A target elastic constant C11 among crystals of two elements

Which of 14 crystals of two elements has an elastic constant C11 of 53 GPa, within 10 GPa? We calculate the elastic constant C11 for one candidate at a time, using MACE-MPA-0 in MACE 0.3.16. For every candidate, the mean nearest-neighbour distance is already known from earlier calculations. Here they are.

| candidate | structure | mean nearest-neighbour distance (Å) |
|---|---|---|
| NbAg | P4/mmm | 2.793 |
| ZrO2 | P4_2/mnm | 2.130 |
| InSb | zinc blende | 2.863 |
| In2S3 | R-3c | 2.578 |
| Si2C | I-4m2 | 1.987 |
| Nb2P3 | P-6m2 | 2.347 |
| Zn2Al7 | P-31m | 2.830 |
| NbNi3 | P6_3/mmc | 2.544 |
| AlRe3 | R-3m | 2.652 |
| TiNb2 | CdI2 type | 2.815 |
| Pd3Se2 | R32 | 2.554 |
| Al3Ge | P6_3/mmc | 2.839 |
| MnPd | CsCl type | 2.703 |
| CoSi2 | fluorite | 2.329 |

For crystals of two elements, earlier results suggest a pattern. Where the mean nearest-neighbour distance is larger, the elastic constant C11 is mostly lower. We let this guide the search. The search opens with AlRe3, whose elastic constant C11 turns out to be 480 GPa. We are above the target, so the next crystal should have a larger mean nearest-neighbour distance. InSb fits, with 2.863 Å, and gives 52 GPa. This crystal meets the target of 53 GPa. The search took two runs.